# Search for the biaxial strain in the (0001) plane at which Cd4TeSe3 (P3m1) reaches a target strain normal to the plane

For Cd4TeSe3 (P3m1), the biaxial strain in the (0001) plane is varied until the strain normal to the plane comes within 0.2 % of -1.1 %, with each setting calculated in GPAW 26.7.0 at the PBE level. No setting other than -2.4, -1.2, +1.2 and +2.4 % can be used in a run.

A first calculation at -2.4 % yields 2.0 %.

The value obtained so far is too high. Since a crystal that is stretched in a plane usually gets thinner across it, the next run is made with +1.2 %, which gives -1.0 %. The search therefore ends, the target of -1.1 % having been reached within the tolerance after two runs.